We look for the strain along [110] under uniaxial stress that brings the mean nearest-neighbour distance of FeNi (P4/mmm) to 2.456 Å, within 0.001 Å, using PBEsol calculations in the unnamed plane-wave code. Each candidate setting must come from this list: -3, -2, -1 and 0 %.

We start at 0 % and obtain 2.467 Å.

The value so far is too high. Since stretching a crystal usually moves its atoms apart, the next run moves to −2 %, which gives 2.456 Å.

The value of 2.456 Å at −2 % meets the target, so we stop here, after two runs.